This search looks for an effective electron mass of 0.32 mₑ, within 0.03 mₑ, among 13 crystals that contain gallium, calculating one candidate at a time with r2SCAN in VASP. Earlier calculations provide these minimum direct gaps for the candidates:

\begin{tabular}{lrr}
\hline
candidate & structure & minimum direct gap (eV) \\
\hline
ScGa2InS6 & P-3m1 & 0.42 \\
Ga2CuPS2 & I-4m2 & 0.78 \\
Al3Ga2InN6 & Cm & 2.47 \\
AlGaTe2 & I4/mcm & 0.58 \\
AlGa3Sb4 & P3m1 & 0.43 \\
AlGaSb4N6 & Cm & 1.43 \\
Ga4InAs5 & I-4m2 & 0.62 \\
Ga3InAs4 & I-42m & 0.61 \\
Ga3In3AsP5 & P3m1 & 1.02 \\
ScAl2GaO6 & P-3m1 & 4.14 \\
GaPbBO4 & Pnma & 3.73 \\
AlGa4Sb5 & Imm2 & 0.66 \\
Na2AlGaTe4 & Pc & 2.21 \\
\hline
\end{tabular}

For crystals that contain gallium, earlier results show minimum direct gap and effective electron mass mostly rising together. A larger minimum direct gap therefore points to a larger effective electron mass.

The search starts with Ga3In3AsP5, which gives 0.08 mₑ. Since the result lies below the target, Na2AlGaTe4 comes next, with a larger minimum direct gap of 2.21 eV. Its value is 0.33 mₑ. This crystal is the one sought, and the search ends.